In this exercise, the pressure is varied until the volume per atom of HfTiTa2Si4 (Pmmm) equals 15.522 Å³ within 0.080 Å³. The values are calculated with PET-OMat-S using UPET 0.3.1. Only the settings 0, 5, 10, 15 and 20 GPa may be used for runs. Intermediate values are not accessible.

The first run, at 0 GPa, gives 16.024 Å³. Because pressure lowers the volume per atom, a result that is too high tells us on which side of the current setting to look. The next run uses 5 GPa and yields 15.510 Å³. This value is close enough to 15.522 Å³, and the search is complete after two runs. An interpolation between the runs places the exact value 15.522 Å³ at roughly 4.88 GPa.